Among 10 crystals that contain germanium, one is sought whose longitudinal speed of sound lies within 0.090 km/s of 4.090 km/s. The longitudinal speed of sound is obtained candidate by candidate from MACE-MPA-0 calculations in MACE 0.3.16.

For each candidate, the mean nearest-neighbour distance has already been calculated. The values are as follows.

| candidate | mean nearest-neighbour distance (Å) |
|---|---|
| HfGeO4 (P-42_1m) | 1.945 |
| Hf4Si2GeSnO16 (P-4m2) | 1.810 |
| ZrNi3Si3Ge (Pm) | 2.359 |
| Mn3FeGe4 (R3) | 2.398 |
| Ge4Te3S (Pm-3m) | 2.945 |
| Co2Ni2Si3Ge (Pm) | 2.291 |
| PdPtSiGe (Pm) | 2.483 |
| SiGe (NiAs type) | 2.639 |
| AlGe2Sn (Pmm2) | 2.749 |
| TiNb2GeC4 (P3m1) | 2.015 |

For crystals that contain germanium, earlier calculations indicate that the longitudinal speed of sound is mostly lower where the mean nearest-neighbour distance is larger. The selection of candidates follows this trend.

Mn3FeGe4 is taken first. Its longitudinal speed of sound is 5.056 km/s. With the result above the target, AlGe2Sn follows, having a mean nearest-neighbour distance of 2.749 Å, which is larger. Its result is 4.000 km/s. The result falls within the tolerance of the target, so this is the crystal being sought.